# Finding the pressure that gives Ba2Na2H3F3 (P-4m2) a wanted density

At which pressure does the density of Ba2Na2H3F3 (P-4m2) reach 4.88 g/cm³, within 0.04 g/cm³? This is answered with PBEsol+D3(BJ) calculations in SIESTA 5.4.2. Only the following settings can be run: 0, 3, 6 and 12 GPa.

Starting at 0 GPa, the value comes out as 4.42 g/cm³.

Current value: too low. Because pressure raises the density, the search moves toward 6 GPa. Result: 4.87 g/cm³. The result falls within the tolerance. No further runs are needed.